**Which of the crystals that contain hafnium has the formation energy I need**

I looked for a crystal among 11 crystals that contain hafnium with a formation energy of -1.87 eV/atom, give or take 0.04 eV/atom. Each candidate was calculated in turn with PBE+D3(BJ) in GPAW. The table below lists the mean atomic mass of each candidate, which was already known.

```
candidate   structure  mean atomic mass (u)
HfSeS          P2_1/m                 96.51
ZrHfSnSe6          Cm                 95.81
ZrHfBr2Cl6         P1                 64.22
Hf4TiS10         C2/m                 72.16
ZrHf2TeSe5         Cm                107.85
ZrHfTeS3           Cm                 82.25
ZrHfS4         P2_1/m                 66.33
ZrHfTaVTe8       P2/m                126.87
HfMoSe4          P2/m                 98.39
HfSnSe2S2       P-3m1                 86.54
HfTiF8             P2                 37.83
```

In earlier results for crystals that contain hafnium, the formation energy is mostly higher when the mean atomic mass is higher. This trend guides the choice. I started with ZrHfTaVTe8, which gives -0.57 eV/atom. Since the result is above the target, I picked HfSnSe2S2, with a lower mean atomic mass of 86.54 u. Its result is -0.95 eV/atom. Above the target, so I went to a lower mean atomic mass. ZrHfBr2Cl6 (64.22 u) gives -1.88 eV/atom. That matches the target of -1.87 eV/atom within the tolerance, so this crystal is the one, found after three runs.